Finding the strain along [001] under uniaxial stress at which PdPtSe4 (P2_1/c) reaches a given minimum direct gap

At what strain along [001] under uniaxial stress does the minimum direct gap of PdPtSe4 (P2_1/c) reach 0.746 eV, to within 0.010 eV? We answer this with calculations using SCAN in VASP 6.6.1. The crystal structures used here had been relaxed beforehand with another method, rev-vdW-DF2. In this exercise the calculations can be carried out only at the settings -2, -1, 0 and +1 %, so the answer must be chosen from among these values.

The first run, at 0 %, gives 0.621 eV. Because the value is too low and one point fixes no direction, we take a second point at -2 %, where we find 0.750 eV. This falls within the tolerance, and with it the search ends after two runs in all. An interpolation between the runs places the exact value of 0.746 eV at about -1.94 %.